Which of 13 films with (110) faces has an ionisation energy of 6.53 eV, within 0.10 eV? The ionisation energy is calculated with HSE06@PBE in GPAW for one candidate at a time. The structures were taken from an earlier relaxation with r2SCAN. For each candidate, the band gap is known from earlier calculations and is given below.

\begin{tabular}{lrrr}
\hline
candidate & crystal structure & film & band gap (eV) \\
\hline
LiF(110) & rock salt & 12.9 Å & 8.0 \\
Cs2PtBr6(110) & Fm-3m & 3.8 Å & 2.9 \\
CdGeP2(110) & I-42d & 6.1 Å & 1.3 \\
AlAs(110) & zinc blende & 12.1 Å & 1.7 \\
Si3Ge(110) & Cmcm & 12.7 Å, H-capped & 1.5 \\
Ba2YNbO6(110) & Fm-3m & 8.9 Å & 3.8 \\
AlSb(110) & – & 9 Å, Sb at the surface & 1.4 \\
AlN(110) & zinc blende & 7.8 Å & 3.6 \\
C(110) & diamond & 7.5 Å, H-capped & 2.9 \\
BeS(110) & zinc blende & 15.5 Å & 3.8 \\
AgBr(110) & rock salt & 14.0 Å & 2.0 \\
ZnO(110) & zinc blende & 11.3 Å & 2.7 \\
Li2S(110) & antifluorite & 16.1 Å & 4.5 \\
\hline
\end{tabular}

Earlier results for films with (110) faces show that those with a larger band gap mostly have a higher ionisation energy. This guides the choice of candidates. For AlN(110), the first candidate, the calculation gives 6.36 eV. Because the result is too low, Ba2YNbO6(110) is calculated next. Its band gap of 3.8 eV is larger, and it yields 6.46 eV. The crystal therefore meets the requirement, and no further candidate is examined.